**A crystal with a target band gap among crystals of four elements**

Which of 9 crystals of four elements has a band gap of 1.27 eV, within 0.08 eV? I worked through them one at a time with PBE calculations in GPAW. For the structures I used PBEsol relaxations done in advance, with a different method from the one used here. I started from the mean atomic mass, which is known for all candidates:

```
candidate          mean atomic mass (u)
GaIn2AsN2 (Imm2)                   67.0
GaBSbN (P3m1)                      54.1
VCrCN (P4/mmm)                     32.2
Li3AuH4O4 (Cm)                     23.8
VCuTeO (P4/nmm)                    64.5
Mg2TaAlO6 (Fm-3m)                  35.3
Y2AlInN4 (P2/m)                    47.0
LiAlCuAu (F-43m)                   73.6
HfGe2SnO8 (I-4)                    47.5
```

Among crystals of four elements, a higher mean atomic mass has mostly gone with a smaller band gap in earlier results. I relied on that when picking candidates.

For LiAlCuAu, my first candidate, the band gap is 0.00 eV. That is too low. The next candidate has a lower mean atomic mass. It is GaBSbN, at 54.1 u, and it gives 0.00 eV. The value is too low, so VCrCN is tried next for its lower mean atomic mass of 32.2 u. It gives 0.00 eV. To bring the value up, Li3AuH4O4 is chosen for its lower mean atomic mass (23.8 u). Result: 2.12 eV. So the search ends without a result this time. Given what I've computed and the rule I followed, a mean atomic mass between 23.8 u and 32.2 u is what I'd need, but there's no untried candidate left in that range. The value that came closest was that of Li3AuH4O4, 2.12 eV, and that was after four runs.